# Screening crystals of space group Immm that contain nitrogen by minimum direct gap

This exercise looks for a minimum direct gap of 0.334 eV, within 0.080 eV, among 10 crystals of space group Immm that contain nitrogen. Candidates are run one after the other with r2SCAN in VASP. Structure relaxation was done separately, with PBE, before these runs.

The mean atomic mass of every candidate is already known and is listed below.

| candidate | mean atomic mass (u) |
|---|---|
| Sc2BiN3 | 57 |
| YSc2N3 | 37 |
| Sc2InN3 | 41 |
| YSc6N7 | 33 |
| YIn4N5 | 62 |
| YAl4N5 | 27 |
| Al2GaN3 | 28 |
| YGa4N5 | 44 |
| LuBi2N3 | 106 |
| YSc4N5 | 34 |

Within crystals of space group Immm that contain nitrogen, earlier results show that the minimum direct gap is mostly smaller when the mean atomic mass is higher. Candidates are chosen with this in mind.

Starting with YGa4N5, we get 0.931 eV. The value is too high. Sc2BiN3, with a higher mean atomic mass of 57 u, comes next and gives 1.325 eV. The rule of thumb fails for Sc2BiN3, whose result moved away from the target. Since the mean atomic mass is not the only factor, we keep searching. Since the value is above the target, the next choice is YIn4N5, whose mean atomic mass is higher at 62 u. The result is 0.394 eV. This crystal meets the target of 0.334 eV, and the search stops here.